## The biaxial strain in the (0001) plane at which SiO2 (P3_221) reaches a target volume per atom

For SiO2 (P3_221), we search for the biaxial strain in the (0001) plane that gives a volume per atom of 12.48 Å³, within 0.02 Å³, using PBEsol as implemented in Quantum ESPRESSO. We compute this quantity only at -1.5, -1, -0.5 and 0 %.

The search begins at 0 %, which yields 12.82 Å³. With the current value too high, we turn to -1 %, because stretching a crystal usually gives it more volume. This run yields 12.59 Å³.

A straight line through the last two runs reaches the target at about -1.48 %. The nearest available setting, -1.5 %, gives 12.48 Å³. This result lies within the tolerance, and the search ends.